The problem is to find the pressure at which the lattice parameter c of ZrHf2N2 (R3m) reaches 22.78 Å, within 0.03 Å. Calculations with LDA in Quantum ESPRESSO are used to answer it. Runs may be carried out at 0, 2.5, 5 and 10 GPa, and at no other settings.

A first calculation at 10 GPa gives a value of 22.72 Å. As the value found so far is too low and pressure usually shortens the lattice parameters, the search continues with 5 GPa. The result at this setting is 22.87 Å. The search ends without a suitable setting. The results for 5 GPa and 10 GPa, which are adjacent settings, lie on either side of 22.78 Å, yet neither is within the tolerance. Of the two, 10 GPa comes closest, giving 22.72 Å. Interpolating linearly between them, one would reach the target at about 8.0 GPa.